**Control of change in volume per atom in Ni6Si2Ge (P-6) by pressure**

At what pressure does the change in volume per atom of Ni6Si2Ge (P-6) reach -8.4 %, within 0.3 %? Calculations with PBEsol in the unnamed plane-wave code are used to answer this. The available settings are limited to 5, 10, 15 and 20 GPa.

We start at 5 GPa, which gives -2.5 %. With the extreme setting already giving too high a value, only settings in one direction are left to test. Next is 10 GPa, with a result of -4.7 %.

A linear estimate from the last two runs places the target near 18.4 GPa. The closest setting that can be run is 20 GPa, and it gives -8.2 %. The result lies within the tolerance, so the search stops here.